Searching crystals of space group P-3m1 for a wanted longitudinal speed of sound

Which of these 9 crystals of space group P-3m1 has a longitudinal speed of sound of 4.9 km/s, within 0.1 km/s? I answered this with PET-OMat-S calculations in UPET, one candidate after another. I already have the mean atomic mass for all candidates, as follows.

```
candidate  mean atomic mass (u)
Sr2MgS3                    49.3
Al6CoCu2                   38.7
Ni2Pd                      74.6
Cd3SeS2                    80.1
MnFeSe2                    67.2
TiNbCrN3                   39.1
VCrBi2                    130.2
Zr2TaN3                    67.6
In2AuSb3                  132.0
```

I rely on a trend seen in earlier results for crystals of space group P-3m1: those with a higher mean atomic mass mostly have a lower longitudinal speed of sound.

The first run, on VCrBi2, gives 3.5 km/s. The result is too low. Next is Cd3SeS2, whose mean atomic mass is lower at 80.1 u, and it gives 4.2 km/s. That is too low, so I take a crystal with a lower mean atomic mass: MnFeSe2, with 67.2 u. It gives 4.9 km/s. This crystal meets the target within the tolerance, and I stopped after three runs.